## Matching a prescribed minimum direct gap within a set of crystals of space group P-3m1

The aim is a minimum direct gap of 2.4 eV (within 0.1 eV) among 11 crystals of space group P-3m1. LDA calculations in VASP 6.6.1 treat one candidate at a time. Crystal structures were relaxed beforehand with PBE.

Each candidate's mean atomic mass, available beforehand, is tabulated below.

```
candidate  mean atomic mass (u)
Zr2HfO6                    50.8
Pb3SeS2                   127.4
SrMg2N2                    32.8
Y2O3                       45.2
Pb6SeS5                   123.5
Na3Bi2PS6                  59.2
CaMg2Bi2                  101.3
Sr2H3I                     50.9
Y2SO2                      48.4
Li3Bi2PS6                  55.2
KAlMo2O8                   32.2
```

Earlier results for crystals of space group P-3m1 indicate that those with a higher mean atomic mass mostly have a smaller minimum direct gap, which is used to guide the search.

The first candidate, CaMg2Bi2, gives a minimum direct gap of 0.4 eV.

Next is Na3Bi2PS6, whose mean atomic mass of 59.2 u is lower. Its result is 0.6 eV.

Since the value is too low, KAlMo2O8 is tried next, having a lower mean atomic mass of 32.2 u. It yields 4.0 eV.

Linear estimation from the latest pair suggests a mean atomic mass near 44.9 u, so Y2O3 (45.2 u) is next, yielding 4.3 eV.

This departure for Y2O3 shows that mean atomic mass does not fully determine the outcome. We continue with the remaining candidates. A higher mean atomic mass is needed, and Sr2H3I (50.9 u) is calculated next, returning 2.3 eV.

This identifies the crystal sought, which concludes the search.